Here the strain along [0001] under uniaxial stress is varied until the uniaxial stress of Ge3Sn (P6_3mc) comes to -4.2 GPa, allowing 0.4 GPa either way. Each run is an r2SCAN calculation in VASP 6.6.1. Of all the settings one might want, only -3, -1.5, +1.5 and +3 % can actually be computed.

The first run, at +3 %, gives 3.7 GPa. Here it helps to recall that more stretching needs more tensile stress. The value is currently too high, so the next run uses -1.5 % and gives -2.0 GPa. From a straight line through the two most recent results, the target should be at about -3.2 %. The run at -3 %, as close as possible to that, gives -4.1 GPa. That is within tolerance of the target, so the search stops here.